## A search among crystals that contain selenium for a prescribed band gap

For 14 crystals that contain selenium, the band gap is computed candidate by candidate with r2SCAN in GPAW until one reaches 1.766 eV within 0.090 eV. For guidance, the already known mean atomic mass of the candidates is tabulated below.

```
candidate,structure,mean atomic mass (u)
KGaSe2,I-42d,66.7
Ta3WSe8,Cmmm,113.2
CdPbTeSe,P3m1,131.5
Cd3Pb3SeS5,P3m1,99.8
Sn2TeSe,P4/mmm,111.0
Ge8Se5S3,C2/m,67.0
ZnAu2GeSe2S2,Fmm2,94.3
Mg6TeSe3S2,Pm,47.9
Na4Se5S,Cm,51.9
ZrSnPb2Se6,Cm,109.8
RbBSe3,P2_1/c,66.6
TaCu3Se3S,R3m,80.1
MgZnCd2Se4,Imm2,78.8
Mg8TeSe3S4,P3m1,42.9
```

Candidates are ordered using a trend found earlier for crystals that contain selenium, in which a higher mean atomic mass mostly goes with a smaller band gap. Initial candidate: CdPbTeSe, with 0.954 eV. The value falls short of the target. ZrSnPb2Se6, whose mean atomic mass is lower at 109.8 u, is calculated next. It gives 1.010 eV. The last value lies below the target. Moving to a lower mean atomic mass, TaCu3Se3S (80.1 u) is calculated, and 1.813 eV is obtained. With this result, the crystal matching the target of 1.766 eV is found.